Number of layers needed for a chosen electron affinity in As (Cmce)

We look for the number of layers at which As (Cmce) has an electron affinity of 4.15 eV, within 0.02 eV. The runs use r2SCAN+rVV10 in VASP 6.6.1. All crystal structures had been relaxed with r2SCAN+D3(BJ) before these calculations. The available settings are 1, 2, 3 and 5 layers. No other settings can be run.

At 5 layers, the first run gives 4.27 eV.

The first run used an end setting and gave a value that was too high. Only settings on one side remain. The next is 3 layers, which gives 4.16 eV. The result meets the tolerance. We stop here.